### Finding a wanted minimum direct gap among crystals that contain gallium

Among 14 crystals that contain gallium, you look for a minimum direct gap of 2.388 eV, with a tolerance of 0.100 eV. The calculations run one by one in GPAW 26.7.0 with HSE06@PBE. The structures come from an earlier relaxation with r2SCAN, not with the method used here.

The table gives the mean atomic mass, already known, for every candidate.

```
candidate    structure  mean atomic mass (u)
Ga5In3N8          P3m1                 50.32
Ga3AsP2             Cm                 57.67
Ga3Ru         P4_2/mnm                 77.56
AlGa3InAs4P         Cm                 68.16
GaBSbAs            R3m                 69.30
AlGa2N3             Cm                 34.74
Al2Ga2GeO8        C2/m                 30.31
Al3GaIn4N8        P3m1                 45.13
AlGaIn2As4          Cm                 78.25
Ga4P3F3             Cm                 42.88
Ga4N3F3             Cm                 37.79
Ga4As3F3            Cm                 56.07
Ga6As5P             Cm                 68.66
Ga2O3             Ia-3                 37.49
```

The choice follows a trend from earlier results for crystals that contain gallium. Where the mean atomic mass is higher, the minimum direct gap is mostly smaller.

The search begins with Ga4N3F3. The calculation yields a minimum direct gap of 1.969 eV. The value is too low. Next is Al2Ga2GeO8, whose mean atomic mass of 30.31 u is lower, and the result is 5.067 eV. A straight line through the two latest results reaches the target at a mean atomic mass of about 36.78 u. The best match left is Ga2O3 (37.49 u), and it yields 4.293 eV. The search ends here without a match. The results so far and the rule that guides the search place the mean atomic mass of the wanted crystal between 37.49 u and 37.79 u, but none of the untried candidates lies in that range. The closest result is that of Ga4N3F3, at 1.969 eV.